Adjusting strain along [1-100] under uniaxial stress to reach a target density for Ti (P6/mmm)

Calculations with r2SCAN in the unnamed code are used to find the strain along [1-100] under uniaxial stress that gives Ti (P6/mmm) a density of 4.644 g/cm³, with a tolerance of 0.006 g/cm³. Runs are available at -2.4, -1.2, 0, +1.2 and +2.4 % and at no intermediate or further settings.

The first run, at 0 %, gives 4.672 g/cm³. So far the result is too high. From physics, stretching a crystal usually lowers its density. Accordingly, +1.2 % was run next, and it gave 4.643 g/cm³. This is within the tolerance, so the search ends after two runs.